Which of 12 crystals that contain germanium has a minimum direct gap of 0.583 eV, within 0.030 eV? To find out, the minimum direct gap is calculated for one candidate at a time with AM05 in VASP 6.6.1. The formation energy of every candidate is already known from earlier calculations, as the following table shows.

| candidate | formation energy (eV/atom) |
|---|---|
| SiGe3 (P-3m1) | 0.015 |
| SiGe (P3m1) | 0.030 |
| SiGe3 (P-4m2) | 0.016 |
| SiGe (Cm) | 0.016 |
| Zr4PdPt3Ge4 (P-43m) | −0.961 |
| GeTe (R3m) | −0.094 |
| SiGe2 (C2/m) | 0.015 |
| ScAuGe (half-Heusler) | −0.728 |
| CaGeN2 (R-3m) | −0.126 |
| SiGe (R-3m) | 0.021 |
| Ti2Pt2SiGe (P-4m2) | −0.927 |
| ZrPdGe (half-Heusler) | −0.805 |

Among crystals that contain germanium, a higher formation energy has mostly gone together with a smaller minimum direct gap in earlier results, and the search uses this to decide which candidate to try.

For the first candidate, SiGe (R-3m), the minimum direct gap is found to be 0.465 eV. That result is too low, so a crystal with a lower formation energy comes next: CaGeN2, whose formation energy is −0.126 eV/atom. It gives 1.687 eV. Being above the target, the result points toward a higher formation energy, so we calculate SiGe3 (P-4m2) (0.016 eV/atom) and find 0.603 eV. This is within the tolerance around the target of 0.583 eV, so the crystal sought has been found.